For 12 crystals with the Heusler structure, the elastic constant C11 is computed one by one with PBE using VASP 6.6.1, until a value of 87 GPa within 10 GPa is found.

The mean nearest-neighbour distance of each candidate is known from earlier calculations and is listed in the following table.

| candidate | mean nearest-neighbour distance (Å) |
|---|---|
| NbNiMo2 | 2.703 |
| AgAuHg2 | 2.981 |
| CsRbAu2 | 3.718 |
| LiMg2Ga | 2.890 |
| ScInAg2 | 2.946 |
| LiGa2Pd | 2.682 |
| CdFeCo2 | 2.584 |
| Al2NiRu | 2.554 |
| TiTaRu2 | 2.710 |
| Al2CoRu | 2.541 |
| ZrCdCu2 | 2.778 |
| CuRh2Sn | 2.692 |

Among crystals with the Heusler structure, those with a larger mean nearest-neighbour distance have mostly been found to have a lower elastic constant C11. The choice is guided accordingly.

1. For CsRbAu2, the first candidate, an elastic constant C11 of 20 GPa is calculated.
2. Since the result is too low, a smaller mean nearest-neighbour distance is required. The candidate AgAuHg2 (2.981 Å) gives 69 GPa.
3. A straight line through the last two results puts the target at a mean nearest-neighbour distance of about 2.710 Å. Of the remaining candidates, TiTaRu2 comes nearest (2.710 Å) and gives 311 GPa.
4. By a straight line through the last two points, the target lies near a mean nearest-neighbour distance of 2.961 Å. ScInAg2, with 2.946 Å, comes closest and gives 93 GPa.

The target, 87 GPa, is met by this crystal, which is therefore the one sought.